### Determination of the isotropic strain at which K3Sb (P6_3/mmc) attains a specified energy above the undeformed crystal

A value of the isotropic strain is sought for which K3Sb (P6_3/mmc) has an energy above the undeformed crystal of 4 meV/atom, within 1 meV/atom. The energy above the undeformed crystal is calculated with PBEsol using the unnamed plane-wave code. Calculations are available only at the settings -3, -2.25, -1.5 and −0.75 %.

The search is begun at −3 %, where 15 meV/atom is found.

Because the energy rises as the crystal is deformed further, a value that is too high indicates on which side the search should continue. Accordingly, −1.5 % is tried next, and 4 meV/atom is obtained.

Agreement with the target within the tolerance is reached, and the search is closed, two runs having been made.